To find a crystal with a band gap of 2.2 eV within 0.1 eV among 9 crystals that contain aluminium, candidates are calculated one after another with HSE06@PBE in GPAW. The calculations rest on structures relaxed earlier with PBEsol.

The table gives the known mean atomic mass of every candidate.

```
candidate   structure  mean atomic mass (u)
Al2Ga3As5          Cm                 63.77
Al2Ga2As3P      P-4m2                 56.14
AlGa2In3P6         C2                 58.06
Na5AlSe2S2       P2_1                 36.40
LiAlGeO4          I-4                 24.36
AlGa2In3P6       P31m                 58.06
Al2InP2N        I-4m2                 40.79
AlGa2N3        Cmc2_1                 34.74
AlGa2InP4       I-42m                 50.64
```

For crystals that contain aluminium, earlier results link a higher mean atomic mass with a smaller band gap in most cases, which indicates where to look next.

Calculation starts with AlGa2In3P6 (P31m), whose band gap comes out at 1.8 eV. With the result below the target, the search moves to a lower mean atomic mass and takes Al2Ga2As3P (56.14 u), which gives 1.9 eV. The value is too low, which points to a lower mean atomic mass. The next candidate, AlGa2InP4 at 50.64 u, gives 2.3 eV. This is the crystal that matches 2.2 eV, found after three runs.